Target: a volume per atom of 22.908 Å³ for BiSCl (Pnma), with a tolerance of 0.200 Å³. We vary the pressure and calculate each case with PBE+D3 in CP2K 2026.2. The settings we can actually compute are 0, 1.5, 3 and 6 GPa, and no others.

Starting from 0 GPa, we obtain 26.470 Å³. We are too high at the moment. We know that pressure lowers the volume per atom. That points to 1.5 GPa, which gives 25.075 Å³.

Drawing a line through the last two points puts the target near 3.8 GPa. We take 3 GPa, the closest option, and get 24.145 Å³. A straight line through the last two runs reaches the target at about 5.0 GPa. The nearest available setting is 6 GPa, and it gives 22.845 Å³. This is close enough to 22.908 Å³, within the tolerance. The search ends after four runs.